Among 10 crystals that contain strontium, one with a volume per atom of 29.61 Å³ is sought. The tolerance is 0.60 Å³. Candidates are calculated one after the other with PBE in VASP.

The mean atomic mass of every candidate is already known. It is listed below.

| candidate | structure | mean atomic mass (u) |
|---|---|---|
| Sr6SiGeO2 | Imm2 | 66 |
| SrAl4 | I4/mmm | 39 |
| Sr5Co2Rh12C10 | Fmmm | 66 |
| Sr2CoAg | Pnma | 86 |
| SrMgF4 | P4/mmm | 31 |
| SrMn2Si2 | P4mm | 51 |
| Sr6BiPN2 | Fm-3m | 79 |
| Sr2Hf3PbO9 | P4/mmm | 71 |
| Sr2MnReSb4 | I-4m2 | 113 |
| SrCaCrBiSe6 | F-43m | 86 |

Among crystals that contain strontium, a higher mean atomic mass mostly goes with a larger volume per atom. Earlier results show this. The choice of candidate follows from it. The search starts with Sr6SiGeO2. The result is 26.22 Å³. The result is below the target. So a crystal with a higher mean atomic mass comes next: Sr6BiPN2, at 79 u. It yields 27.69 Å³. The value falls short. A higher mean atomic mass should help. Sr2CoAg has 86 u and gives 29.38 Å³. The match is found. The search ends here, after three runs.